Selecting from crystals that contain potassium by formation energy

Which of 9 crystals that contain potassium has a formation energy of -0.95 eV/atom? A deviation of up to 0.09 eV/atom is accepted. The formation energy is computed with PBEsol in GPAW, for one crystal after another.

Earlier calculations provide the starting data. The table lists the mean nearest-neighbour distance for each candidate.

```
candidate	structure	mean nearest-neighbour distance (Å)
K2CuPCl6	Fm-3m	2.617
RbK2Cl3	Immm	3.119
KTi2BiO6	P4/mmm	2.097
KH	rock salt	2.786
KLiCdTe2	I-4m2	3.015
RbKGeF6	P3m1	2.063
KLaZr2O6	Amm2	2.177
CsKCa2Sb2	Pmmm	3.307
K2PtS2	Immm	2.704
```

The choice of candidates is guided by earlier results for crystals that contain potassium. In these, the formation energy is mostly higher when the mean nearest-neighbour distance is larger. The first candidate is RbKGeF6. Its formation energy comes out as -2.77 eV/atom. Since the value is too low, the next crystal needs a larger mean nearest-neighbour distance. KH has a mean nearest-neighbour distance of 2.786 Å. Its calculated value is -0.22 eV/atom. A linear estimate from the last two results points to a mean nearest-neighbour distance of about 2.579 Å. The closest remaining candidate is K2CuPCl6, with 2.617 Å. Its result is -1.15 eV/atom. The last two results define a straight line in mean nearest-neighbour distance. This line meets the target near 2.653 Å. K2PtS2 is nearest to that, at 2.704 Å, and gives -0.97 eV/atom. The sought crystal has been found. No further candidates are checked.